This study addressed the biaxial strain in the (0001) plane required for a density of 7.271 g/cm³ in HfTiPtSe6 (P3m1), within 0.020 g/cm³. The density was calculated with PBE+D3(BJ) using GPAW. Only the settings 0, +1.5, +3 and +4.5 % were available for the calculations.

The search began at 0 %, which gave 7.562 g/cm³. The next step followed from the fact that stretching a crystal usually lowers its density. Given that the value so far was too high, +1.5 % was evaluated and produced 7.418 g/cm³.

A linear estimate from the last two runs placed the target near +3.0 %. The run at +3 %, the closest available setting, yielded 7.284 g/cm³. This met the target of 7.271 g/cm³ within the tolerance, completing the search after three runs.